### Search for a target volume per atom among crystals that contain phosphorus

The search looks among 13 crystals that contain phosphorus for one with a volume per atom of 18.51 Å³, within 0.70 Å³. Candidates are calculated one by one with PBEsol in VASP 6.6.1.

Below, each candidate is listed with its known mean atomic mass.

\begin{tabular}{lrr}
\hline
candidate & structure & mean atomic mass (u) \\
\hline
Zn3CdP8 & C222 & 46 \\
Hg2GeSnAs3P & P1 & 106 \\
Ca2P & R-3m & 37 \\
B7P3N4 & R3m & 16 \\
BPO4 & C2 & 18 \\
MgCd2AsP & P3m1 & 71 \\
AlIn3P4 & I2\_12\_12\_1 & 62 \\
GaInAsP & P3m1 & 73 \\
SrNi2BiP & I4mm & 89 \\
CuPS2 & R3m & 40 \\
ZnInPS & R3m & 61 \\
La4P3Te & Pm-3m & 97 \\
Rb2Ti2Ag2PN3 & Fmm2 & 56 \\
\hline
\end{tabular}

The choice among crystals that contain phosphorus is guided by earlier results. Within crystals that contain phosphorus, a higher mean atomic mass mostly comes with a larger volume per atom.

The first candidate is Hg2GeSnAs3P, with a volume per atom of 25.86 Å³. The target lies below this value, so MgCd2AsP, at a lower mean atomic mass of 71 u, is calculated next: 20.94 Å³. A straight line through the last two results puts the target at a mean atomic mass of about 54 u. Rb2Ti2Ag2PN3 comes nearest among those left, at 56 u, and gives 20.36 Å³. The result exceeds the target. CuPS2, whose mean atomic mass is lower at 40 u, follows and gives 18.09 Å³. The crystal matches the target of 18.51 Å³. The search ends after four runs.